Which of these 10 crystals of space group Cm has a density of 6.1 g/cm³, within 0.2 g/cm³? Each candidate is calculated in turn, with PBE in VASP. Candidates and their known mean atomic mass:

| candidate | mean atomic mass (u) |
|---|---|
| ZrTa2Co8Ir | 93.07 |
| Y2GaInN4 | 52.30 |
| Mg2Zn2CdCuO6 | 37.61 |
| AlGaIn2SbAs3 | 84.11 |
| GaIn5As2N4 | 70.81 |
| SiGeSN2 | 32.16 |
| Ba4Zn2BiSb3 | 125.43 |
| ScAlGaInN4 | 39.06 |
| CoNiPd2 | 82.62 |
| Si3Sn5C2 | 70.18 |

Earlier results for crystals of space group Cm show a trend. Those with a higher mean atomic mass mostly have a higher density. This guides the choice.

For Si3Sn5C2, the first candidate, the calculation gives 5.5 g/cm³.

The value falls short. The choice moves to a higher mean atomic mass: CoNiPd2, at 82.62 u. It gives 10.3 g/cm³.

A straight line through the last two results puts the target at a mean atomic mass of about 71.73 u. Of the candidates left, GaIn5As2N4 comes nearest, at 70.81 u. It gives 6.2 g/cm³.

The result is within the tolerance. The search ends with this crystal.